The aim is to find the biaxial strain in the (001) plane at which Li2PdH4 (I4/mmm) has an electronic permittivity of 5.016, within 0.020. The runs use PBE in VASP. Calculations are available only at -3, -1.5, 0, +1.5 and +3 %.

The first run is made at 0 %. The result is 4.794. This lies below the target. To find the direction, a run at -3 % follows. It yields 5.023. The value is within the tolerance of the target, so the search stopped.